This part looks for a crystal among 14 crystals that contain gallium whose maximum zone-centre phonon frequency without LO shift is 683 cm⁻¹, with a tolerance of 20 cm⁻¹. Candidates are calculated one after the other with PBE, using the unnamed code.

The following table shows the bulk modulus of the candidates, which is known from earlier calculations.

\begin{tabular}{lrr}
\hline
candidate & structure & bulk modulus (GPa) \\
\hline
GaAuGeSe4 & I-4 & 32.55 \\
GaIn2Sb3 & Cm & 38.64 \\
Ca3Al2GaSb & Imm2 & 40.95 \\
Al2Ga3InN6 & P-4m2 & 168.87 \\
GaInN2 & P-4m2 & 143.40 \\
Y2Sc3GaN6 & C2/m & 176.53 \\
Sc4GaN5 & C2/m & 196.69 \\
ScGa2N3 & P6\_3mc & 154.41 \\
Ga4SbAsP2 & R3m & 60.87 \\
GaAs & wurtzite & 59.77 \\
Ga4SbAs2P & Cm & 58.44 \\
GaInO3 & P6\_3/mmc & 168.69 \\
AlGaSeO6 & P-42\_1m & 188.45 \\
ScGaO3 & R32 & 184.16 \\
\hline
\end{tabular}

Previous results for crystals that contain gallium indicate that the maximum zone-centre phonon frequency without LO shift is mostly higher where the bulk modulus is higher. This relation guided the search. Starting with Al2Ga3InN6, the maximum zone-centre phonon frequency without LO shift comes out as 750 cm⁻¹. This is too high, so the next candidate has a lower bulk modulus: GaInN2, with 143.40 GPa. It gives 590 cm⁻¹. A linear estimate points to a bulk modulus of about 158.20 GPa. Among the remaining crystals, ScGa2N3 is closest (154.41 GPa). For it, 692 cm⁻¹ is found. This matches the target of 683 cm⁻¹ within the tolerance, so the search among the crystals ends here.